# Finding a target density among crystals of two elements

Question: which of these 10 crystals of two elements reaches a density of 12.026 g/cm³, within 0.300 g/cm³? We answer it with N12 in VASP, one candidate per run.

For every candidate, the mean atomic mass is known in advance. Here it is.

```
candidate    structure  mean atomic mass (u)
SrO        zinc blende                  51.8
GaAs       zinc blende                  72.3
PdRu             P-3m1                 103.7
NbPd7           I4/mmm                 104.7
GeN2              Pa-3                  33.5
Cu3Pd           I4/mmm                  74.3
SrO          rock salt                  51.8
AuRh            P4/mmm                 149.9
PdRu             P-6m2                 103.7
ZrO2          I4_1/amd                  41.1
```

Among crystals of two elements, the density is mostly higher where the mean atomic mass is higher. This is known from earlier results. We choose candidates with it in mind.

The search begins with GeN2, which gives 6.647 g/cm³.

This falls short. We try Cu3Pd, with a higher mean atomic mass of 74.3 u. It gives 9.884 g/cm³.

Too low. We move to a higher mean atomic mass and choose PdRu (P-6m2), whose mean atomic mass is 103.7 u. The result is 12.216 g/cm³.

This is the crystal we were looking for.